# Finding a target maximum gap near the Fermi level within point defects in crystals that contain zinc

I look among 8 point defects in crystals that contain zinc for one with a maximum gap near the Fermi level of 1.9 eV within 0.1 eV, calculating each candidate in turn with r2SCAN in the unnamed plane-wave code. Earlier calculations provide the distance to the site's neighbours for each candidate, as follows.

```
candidate   crystal structure                             defect  mean distance to neighbours (Å)
SrCaZn4P4                C2/m         In-doped, cell of 30 atoms                           2.5546
ZnH2O2                      –  Ni-doped, sheet, cell of 45 atoms                           2.0668
Mg3Zn2O5                 R-3m         Ga-doped, cell of 40 atoms                           2.0629
ZnCd6Se3S4                R3m          P-doped, cell of 42 atoms                           2.5022
Cu2ZnSnSe4                I-4          Y-doped, cell of 32 atoms                           2.7121
KZnF3        cubic perovskite         Cd-doped, cell of 40 atoms                           2.1694
Cu2ZnSnS4                 I-4         Se-doped, cell of 32 atoms                           2.6175
MgZnSe2                  P3m1         Al-doped, cell of 36 atoms                           2.4689
```

My choice was guided by earlier results for point defects in crystals that contain zinc. In these, a larger distance to the site's neighbours mostly comes with a smaller maximum gap near the Fermi level. I start with Se-doped Cu2ZnSnS4, whose maximum gap near the Fermi level comes out at 0.3 eV. Since the value is below the target, I choose Cd-doped KZnF3, whose distance to the site's neighbours is smaller at 2.1694 Å. Its result is 4.4 eV. A linear estimate gives a distance to the site's neighbours of about 2.4426 Å. The nearest remaining candidate is Al-doped MgZnSe2 with 2.4689 Å, and its result is 2.2 eV. A linear estimate from the last two results points to a distance to the site's neighbours near 2.5097 Å. The closest remaining candidate is P-doped ZnCd6Se3S4, at 2.5022 Å, which gives 1.0 eV. The search ends here with no match. Judging by what I have computed and by the rule I followed, the distance to the site's neighbours should lie between 2.4689 Å and 2.5022 Å. Among the candidates I have not yet tried, none lies there. Of all the crystals I did compute, Al-doped MgZnSe2 came closest, with 2.2 eV.